## Finding a target band gap among crystals of space group R3m

I tried to identify which of 11 crystals of space group R3m has a band gap matching 1.941 eV within 0.080 eV. For this I ran PBEsol+D3(BJ) calculations in GPAW 26.7.0, one candidate at a time. For the geometry of each crystal I used structures relaxed earlier with r2SCAN.

For every candidate the mean atomic mass was known beforehand, as shown in the table.

```
candidate    mean atomic mass (u)
Ga2O3                        37.5
MgZnO2                       30.4
Ga2AsP                       61.3
Cu2AgSn                      88.4
GaHgSbTe                    129.9
LiAlO2                       16.5
RbSe3Br                      80.5
GaBAsP                       46.6
RbS3Br                       52.3
ZnGaSbS                      72.2
CsRbLiInCl6                  55.3
```

Earlier results for crystals of space group R3m show that those with a higher mean atomic mass mostly have a smaller band gap. I used this to guide my choice. The first candidate I calculated was Cu2AgSn, and its band gap came out as 0.000 eV. To bring the result up, I went to Ga2O3, which has a lower mean atomic mass (37.5 u). Its result was 1.966 eV. That meets the target of 1.941 eV within the tolerance, so this is the crystal I wanted, found after two runs.